Calculations with MACE-MPA-0 in MACE are used, one candidate at a time, to find which of 13 crystals of space group Fmm2 reaches a mean nearest-neighbour distance of 2.6045 Å, allowing 0.0200 Å. The candidates are listed below together with their known mean atomic mass.

```
candidate,mean atomic mass (u)
In2CdTe2Se2,108
Al8SbAs4PN2,44
TiAl5AgW2,73
Mn3CoB2,41
Ca2Ti2S3O3,32
Mg2Zn2Te3Se,80
Al3GaSb2As2,68
TiTaAl9Mo,47
TiSi3O8,22
TaNb7C8,58
TiTaAl9W,55
NbWMo3,113
NbWMo,124
```

Among crystals of space group Fmm2, a higher mean atomic mass has generally gone together with a larger mean nearest-neighbour distance in earlier results, which helps to decide which candidate to try.

The first candidate is Al3GaSb2As2, with a calculated mean nearest-neighbour distance of 2.5444 Å. The value is too low, which points to a higher mean atomic mass. The next choice, TiAl5AgW2 at 73 u, yields 2.6225 Å. With this the result falls inside the tolerance, which identifies the crystal that was looked for.